We search for the biaxial strain in the (111) plane that brings the electronic permittivity of MgO (rock salt) to 3.266 within 0.005, using PBE in Quantum ESPRESSO. Runs are available at -2.4, -1.2, 0, +1.2 and +2.4 % and at no other setting.

We start at −2.4 % and obtain 3.195.

With the first run at an end setting already too low, the search continues in the one direction left open. It tries −1.2 % and obtains 3.216.

From the last two runs, a linear estimate puts the target at about +1.7 %. The run at +1.2 %, the nearest available setting, returns 3.267.

The value is close enough to the target, so the search concludes after three runs.